Screening crystals that contain platinum for a target shear modulus

This search goes through 11 crystals that contain platinum, calculating the shear modulus of each in turn with MACE-MPA-0 in MACE, until one reaches 64.3 GPa within 3.0 GPa. From earlier calculations, each candidate has a known volume per atom:

```
candidate      structure  volume per atom (Å³)
MnNiPdPt            Pmmm                14.036
Co4PtSi10           C2/m                13.569
Ni12PdPt2           C2/m                12.106
ZrHfPtP           P2_1/m                17.929
PtSi         zinc blende                19.723
PdPtSi2           Pmn2_1                14.953
VNiPt             P4/nmm                15.118
AuPt              P4/mmm                16.749
Mn2CoNi12Pt       I4/mmm                11.532
Fe3Pt5                Pm                14.569
PdPtTe2            P-3m1                22.534
```

Guiding the choice is a trend from earlier results for crystals that contain platinum: those with a larger volume per atom mostly have a lower shear modulus. The first candidate is Ni12PdPt2, and its shear modulus comes out as 89.5 GPa. That is too high, so a crystal with a larger volume per atom is next: PdPtSi2, whose volume per atom is 14.953 Å³. It gives 64.8 GPa. This crystal is the one sought, matching 64.3 GPa. The search ends after two runs.